Adjusting the biaxial strain in the (11-20) plane to set the band gap of AlIn2P3 (P3m1)

In this section, the biaxial strain in the (11-20) plane was sought at which the band gap of AlIn2P3 (P3m1) reached 0.880 eV to within 0.020 eV. The runs were made with LDA in ABINIT. Before these calculations, the structures had been relaxed with a different method, PBE. Only the settings -1, 0, +1 and +2 % were open to calculation.

The value obtained in the first run, at 0 %, was 0.847 eV. The value was too low. Since one run alone did not indicate the direction, a second one followed at +1 %, giving 0.691 eV.

The value had moved away from the target, so the next run went the other way, to -1 %, and gave 0.893 eV. Since the value was within the tolerance, the search concluded, having required three runs in all.